**Target uniaxial stress of KLaSn2O6 (P4/mmm): scan over strain along [001] under uniaxial stress**

The question was at which strain along [001] under uniaxial stress the uniaxial stress of KLaSn2O6 (P4/mmm) would come to -8.949 GPa, with a tolerance of 0.800 GPa. Calculations with PBEsol in VASP were used to answer it. Calculations were possible only at -3, -1.5, +1.5 and +3 %, so the search was restricted to these settings.

We started at +3 %, which gave 6.603 GPa. The value at that point was too high. Since more stretching needs more tensile stress, the next run used -1.5 %, which gave -4.109 GPa. From the last two runs, a linear estimate placed the target near -3.5 %. We used the closest available setting, -3 %, and obtained -8.836 GPa. With this result inside the tolerance, the search was complete after three runs.